This record addresses the following question: which of 16 crystals that contain hafnium has a formation energy of -0.549 eV/atom, within 0.100 eV/atom? The formation energy is calculated for one candidate at a time with r2SCAN in VASP 6.6.1.

Each candidate's mean nearest-neighbour distance has already been calculated. The values are given in the table below.

| candidate | structure | mean nearest-neighbour distance (Å) |
|---|---|---|
| Zr2HfGeO8 | Amm2 | 1.96 |
| HfTi6N7 | C2/m | 2.11 |
| HfZnCu2S4 | I-4 | 2.32 |
| Hf2GeSnO8 | Pmmn | 1.97 |
| HfP2S6 | Fdd2 | 2.08 |
| BaSrHfSnO6 | F-43m | 2.23 |
| Hf2Si3N5 | I4/mmm | 1.89 |
| HfNb2Si6 | C222 | 2.59 |
| HfVC | P3m1 | 2.13 |
| ZrHf2NbN4 | P4/mmm | 2.23 |
| ZrHfTiGeO8 | I-4 | 1.87 |
| Hf3AlC2 | P6_3/mmc | 2.38 |
| Zr2HfNbSi4 | Pm | 2.56 |
| HfSi2SnO8 | I-4 | 1.73 |
| HfTaN | Pm | 2.18 |
| ZrHf2AsC | R3m | 2.46 |

For crystals that contain hafnium, earlier results indicate that mean nearest-neighbour distance and formation energy mostly rise together. Candidates with a larger mean nearest-neighbour distance are therefore expected to have a higher formation energy.

The first calculation, for ZrHfTiGeO8, yields -3.154 eV/atom. This result is too low. A crystal with a larger mean nearest-neighbour distance is therefore next. This is ZrHf2AsC, with a mean nearest-neighbour distance of 2.46 Å. It gives -0.765 eV/atom. On a straight line through the last two points, the target corresponds to a mean nearest-neighbour distance of approximately 2.51 Å. The nearest remaining crystal, Zr2HfNbSi4 (2.56 Å), gives -0.847 eV/atom. Contrary to the tendency assumed, Zr2HfNbSi4 gives a result further from the target. Other factors besides the mean nearest-neighbour distance evidently play a part. Since the result is below target, HfNb2Si6 is chosen for its larger mean nearest-neighbour distance of 2.59 Å. It gives -0.514 eV/atom. This crystal is the one that was sought, and the search ends here.